At which share of Sn replaced by Zr does the mean nearest-neighbour distance of GeSn3O8 (P2/m) reach 2.000 Å, within 0.004 Å? Calculations with rigid-ion Morse in LAMMPS answer this. Only the values 0, 33.3, 66.7 and 100 % can be sampled in the calculations.

At 33.3 %, the first run gives 1.982 Å. The value is too low. A second run, at 0 %, is needed to see which way to go. It gives 1.980 Å.

The last step went the wrong way. The next run is at 66.7 %, on the other side, and gives 1.988 Å. The direction was right, but the step was too small. A run further on, at 100 %, gives 2.008 Å. The search stops here with no result within the tolerance. The neighbouring settings 66.7 % and 100 % bracket the target of 2.000 Å. The closer one is 100 %, at 2.008 Å. A linear estimate between them puts the target at about 87 %.